For BiSbS3 (C2), the volume per atom depends on biaxial strain in the (100) plane. The aim is a value of 30.371 Å³, within 0.070 Å³. The calculations are done with PBE in GPAW. The settings at which a calculation may be performed are restricted to 0, +1.2, +2.4 and +3.6 %.

The first result is 28.867 Å³. It comes from the run at 0 %. So far the result was too low. It is known that stretching a crystal usually gives it more volume. That pointed to +2.4 % as the next setting. The run gave 29.806 Å³. The last two runs give a straight line. That line hits the target at roughly +3.8 %. So the next run is at +3.6 %. It yields 30.334 Å³. The target is met within the tolerance. That ends the search after three runs.